For Ga4SeS3 (P3m1), the question is which biaxial strain in the (0001) plane yields a band gap of 1.015 eV, within 0.030 eV. The answer is sought through PBE+D3(BJ) calculations performed with SIESTA. The runs were restricted to -1.6, -0.8, 0, +0.8 and +1.6 %, and no other settings can be evaluated.

Starting at 0 %, the value obtained is 1.399 eV. Being too high, the result calls for a second run to establish the direction. At +1.6 %, the value is 1.016 eV. This meets the target within the tolerance. The search concludes after two runs.